For Si10Ge5Sn (P1), the question was at which strain along [010] under uniaxial stress its density would equal 3.62 g/cm³, within 0.01 g/cm³. It was answered with PET-OMat-S calculations run in UPET 0.3.1. The settings open to the runs were limited to -3.6, -2.4, -1.2 and 0 %.

A first run was made at 0 %, giving 3.57 g/cm³.

The last value was too low. The next setting, -2.4 %, was taken from the side indicated by the fact that stretching a crystal usually lowers its density, and the run gave 3.62 g/cm³. The result matched the target of 3.62 g/cm³ within the tolerance, and no further runs were made.